Using PBE+D3(BJ) in VASP 6.6.1, we look for the biaxial strain in the (010) plane that gives TaReMo2S8 (Pmm2) a band gap of 0.501 eV, within 0.004 eV. Only a discrete set of settings can be examined here, namely -1, 0, +1 and +2 %.

The search starts at 0 %, where the calculation gives 0.557 eV.

That lies above the target, but from one point we cannot yet tell the direction. A second run at +1 % gives 0.531 eV.

A linear estimate from the last two runs places the target near +2.2 %. We take the nearest available setting, +2 %, and obtain 0.502 eV.

The result meets the target of 0.501 eV within the tolerance, which ends the search after three runs.

It is useful to see the whole sequence at once, and the table below gives each run in the order in which it was made.

```
strain (%)  band gap (eV)
0                   0.557
1                   0.531
2                   0.502
```